### Search for a target ionisation energy among films that contain cadmium

Aim: find which of 11 films that contain cadmium reaches an ionisation energy of 5.50 eV, give or take 0.05 eV. Method PBEsol, program unnamed, one crystal at a time.

For each candidate the mean nearest-neighbour distance is already known from earlier calculations, as follows.

```
candidate          crystal structure                     film  mean nearest-neighbour distance (Å)
CdHgTeS(11-20)                   R3m                    8.7 Å                                2.551
Cd2SiSnP4(100)                   I-4                   14.4 Å                                2.353
Zn4CdTeSe4(11-20)                R3m                    8.2 Å                                2.443
CdS(10-10)                  wurtzite                   10.7 Å                                2.467
MgCdHg3S5(100)                  Imm2                    4.1 Å                                2.433
CdBiBrO2(010)                 P2_1/m                    8.4 Å                                2.240
BaCd2As2(10-11)                P-3m1                   13.9 Å                                2.779
MgCd3Te4(11-20)                  R3m                   11.5 Å                                2.766
CdSiP2(110)                    I-42d                   18.0 Å                                2.307
CdGeN2(010)                        –  14 Å, Cd at the surface                                1.929
CdTiO3(10-11)                    R-3                   17.3 Å                                1.924
```

For films that contain cadmium, earlier results suggest that the ionisation energy is mostly lower where the mean nearest-neighbour distance is larger. I pick candidates on that basis.

I begin with CdTiO3(10-11) and get 6.26 eV. The result is too high. Next is CdSiP2(110), with a mean nearest-neighbour distance of 2.307 Å, which is larger. It gives 5.49 eV. It matches 5.50 eV within the tolerance, so this is the crystal I wanted.